For MoTeSe (P6_3mc), the biaxial strain in the (0001) plane giving a density of 7.607 g/cm³, within 0.010 g/cm³, is located through PBE+D3(BJ) calculations in GPAW 26.7.0. Runs are possible only at -1, -0.5, 0, +0.5 and +1 %.

The search begins at 0 %, with a result of 7.725 g/cm³.

Stretching a crystal usually lowers its density. As the value is too high, +1 % is the next setting to try. It gives 7.606 g/cm³.

The result lies within the tolerance, and no further runs are needed.

An interpolation between runs puts the exact value of 7.607 g/cm³ near +0.992 %.